Screening crystals that contain tungsten for a chosen Fermi velocity

Using WC in Elk, we calculate the Fermi velocity of 10 crystals that contain tungsten one at a time until we find one that reaches 8.11 ×10⁵ m/s within 0.10 ×10⁵ m/s. The crystal structures used here had been relaxed beforehand with PBEsol. We already know the mean atomic mass of all the candidates, and it is given in the following table.

| candidate | structure | mean atomic mass (u) |
|---|---|---|
| TaW | Cmmm | 182.4 |
| TiWN2 | P-6m2 | 64.9 |
| WC | wurtzite | 97.9 |
| WP | zinc blende | 107.4 |
| NbWCN | P3m1 | 75.7 |
| CuRuW2 | I4/mmm | 133.1 |
| TaW2 | I4/mmm | 182.9 |
| WP | NiAs type | 107.4 |
| HfWN2 | P-3m1 | 97.6 |
| W2C | CdI2 type | 126.6 |

Our choice is guided by earlier results for crystals that contain tungsten, in which a higher mean atomic mass mostly went along with a higher Fermi velocity.

1. We start with TaW, whose Fermi velocity comes out as 6.72 ×10⁵ m/s.
2. To raise the result, a candidate with a higher mean atomic mass is selected: TaW2 (182.9 u), giving 8.13 ×10⁵ m/s.

The result lies close enough to the target of 8.11 ×10⁵ m/s, and this crystal is therefore the one sought.